**Setting the lattice parameter c of SiGe (P-6m2) through the pressure**

The goal is a lattice parameter c of 12.7576 Å for SiGe (P-6m2), within 0.0050 Å. We look for the pressure that gives it. The runs use Tersoff in LAMMPS 22 Jul 2025. Nothing between the listed points is computed. The available settings are 0, 0.5, 1, 1.5 and 2 GPa.

We start at 0 GPa. The result is 12.7838 Å. The value came out too high. What we know is that pressure usually shortens the lattice parameters. So 0.5 GPa is the sensible next step. It gives 12.7587 Å. That is close enough to the target. The search took two runs.